### Progress on a search of crystals of space group P4/mmm by net spin moment per atom

Among 13 crystals of space group P4/mmm, we want one with a net spin moment per atom of 0.4 μB, accepting a deviation of up to 0.1 μB. The candidates are run one by one with LAK in VASP. Before these calculations, the structures had already been relaxed with PBEsol.

Previous calculations supply the density of states near the Fermi level of each candidate. They are summarised in the following table.

| candidate | DOS within 0.2 eV of the Fermi level (states/eV per atom) |
|---|---|
| HfCrCN | 0.2 |
| MnGa | 0.5 |
| TiCrCN | 0.3 |
| FeCoO2 | 0.4 |
| NbFePb2O6 | 0.1 |
| Sr2FeCoO6 | 0.3 |
| Mn2Co5Ni | 0.8 |
| FeNi6Pt | 0.9 |
| FePbO2 | 0.2 |
| SrFeO2 | 0.3 |
| Sr2Ir2O5 | 0.3 |
| ZrCrCN | 0.2 |
| La2HfMnO6 | 0.3 |

Among crystals of space group P4/mmm, a higher density of states near the Fermi level has mostly gone together with a larger net spin moment per atom in earlier results. That trend helps decide which candidate to try next.

1. The first candidate is Sr2FeCoO6, and its net spin moment per atom comes out as 0.6 μB.
2. That is too high, so the next candidate should have a lower density of states near the Fermi level. We chose HfCrCN, whose density of states near the Fermi level is 0.2 states/eV per atom, and it gives 0.6 μB.
3. The result is above the target, which points to a crystal with a lower density of states near the Fermi level. Next is NbFePb2O6 (0.1 states/eV per atom), giving 0.5 μB.

With this value inside the tolerance, the search is complete and this crystal is the answer.